The biaxial strain in the plane normal to [001] is sought at which the band gap of SrTe (rock salt) reaches 1.46 eV, within 0.01 eV. This is answered by calculations with PBEsol in the unnamed plane-wave code. The runs are limited to -3, -2.5, -2, -1.5, -1, -0.5, 0, +0.5, +1, +1.5, +2 and +2.5 %.

The first run is made at −2.5 %. It gives 1.42 eV.
Too low a value is obtained. One run does not show the direction. A second run is therefore made at 0 %, with 1.57 eV.
By a linear estimate, about −1.83 % is needed. This is rounded to −2 %. There, 1.45 eV is obtained.
With this, the tolerance is met after three runs. No further runs are made.